Using MACE-MPA-0 in MACE, we search for the shear strain between [010] and [100] at which Zr4HfN5 (C2/m) has a mean nearest-neighbour distance of 2.2469 Å, to within 0.0020 Å. Calculations are available only at 0, +1.5, +3 and +4.5 %.

We begin at 0 %, which gives 2.2663 Å.

Because the first run, at the end of the range, produced a value above the target, the search continued on the only side left. The run at +1.5 % gave 2.2592 Å.

A straight line through the last two runs reaches the target at about +4.1 %. The nearest available setting, +4.5 %, gives 2.2360 Å.

From the last two runs, a linear estimate puts the target at about +3.1 %. The closest available setting is +3 %, which gives 2.2477 Å.

The target of 2.2469 Å is thus met within the tolerance, and the search stops here.